### Which of the crystals of three elements has the wanted elastic constant C11

The aim is to find, among 9 crystals of three elements, one with an elastic constant C11 of 87.5 GPa, within 20.0 GPa. Candidates are calculated one at a time with RPBE in VASP. Earlier calculations give the volume per atom for each candidate, as listed below.

```
candidate  structure  volume per atom (Å³)
Sc2TeO2       I4/mmm                  17.0
Ti4C3N         Pm-3m                  10.2
Ga3BAs4        P-43m                  21.6
Nb4C3N         Pm-3m                  11.5
NaLaO2      I4_1/amd                  17.2
Al3As2P        I-4m2                  23.1
Sc2SO2        I4/mmm                  14.8
Zn2TeSe         P3m1                  27.7
Ga3AlAs4       P-43m                  24.4
```

For crystals of three elements, earlier results indicate that the elastic constant C11 is mostly lower where the volume per atom is larger, which informs the choice of candidate.

First, Ti4C3N is calculated, giving 503.4 GPa. Since the result is too high, Al3As2P is chosen for its larger volume per atom (23.1 Å³). It gives 132.5 GPa. Drawing a straight line through the last two results points to a volume per atom of about 24.7 Å³. Ga3AlAs4, with 24.4 Å³, is nearest among those left and gives 95.1 GPa. With the target of 87.5 GPa met within the tolerance, this crystal is the one that was looked for.